Finding the share of Pb replaced by Sn at which Pb2TeSe (P4/mmm) reaches a target mean nearest-neighbour distance

The task is to tune the share of Pb replaced by Sn for Pb2TeSe (P4/mmm) until its mean nearest-neighbour distance is 3.156 Å, give or take 0.004 Å. Each run is a PET-MAD-S 1.6 calculation in UPET. Runs are possible only at 0, 25, 50, 75 and 100 %.

We start at 100 %. The result is 3.107 Å. As the first run was made at an end of the range and fell short, there is just one direction left to explore. Trying 50 % gives 3.140 Å. From the last two runs, a linear estimate gives about 26 %. The closest setting we can use is 25 %. This gives 3.157 Å. This meets the target of 3.156 Å. The search took three runs.